This section follows a search among 11 crystals of space group Pmmm that contain ruthenium for a formation energy of -0.81 eV/atom, within 0.03 eV/atom, in which the candidates are calculated one at a time with PBE in the unnamed plane-wave code. Previous calculations have already established the volume per atom of the candidates, and these values are listed here.

```
candidate	volume per atom (Å³)
Al3NiRu2	13.095
Ti2TaNbRu4	15.270
TiIr2RuO8	10.803
Al3RhRu2	13.520
Ti2NbRu4W	15.019
Al7Cu4Ru	16.192
CoPdPtRu	14.109
Al3CoRu2	12.989
Al6CoRh3Ru2	13.227
TiAl3Ru2	14.453
Ti2NbRu4Mo	14.995
```

In earlier results for crystals of space group Pmmm that contain ruthenium, the volume per atom and the formation energy have mostly risen together, so that a larger volume per atom points to a higher formation energy. This serves as a guide for the search.

The search starts with Al7Cu4Ru, and the result is -0.13 eV/atom. Being too high, this points towards a smaller volume per atom. The candidate Al3RhRu2, with a volume per atom of 13.520 Å³, gives -0.81 eV/atom. With this value inside the tolerance, the crystal in question has been found.